The task is to find the biaxial strain in the (010) plane at which PtMo (Pmma) has a volume per atom of 14.861 Å³, to within 0.020 Å³. The calculations use r2SCAN in VASP 6.6.1. Only the settings -2.4, -1.6, -0.8 and 0 % are available for runs.

We start at 0 % and obtain 15.169 Å³. So far the result is too high. We know that stretching a crystal usually gives it more volume. This points to -0.8 % as the next setting, which gives 15.004 Å³. The linear estimate from the last two runs is about -1.49 %. We use the closest setting, -1.6 %, and get 14.857 Å³. The deviation from the target of 14.861 Å³ is within the tolerance, so no further runs are needed.

Below, the runs described above are listed in the order they were made.

```
strain (%),volume per atom (Å³)
0,15.169
-0.8,15.004
-1.6,14.857
```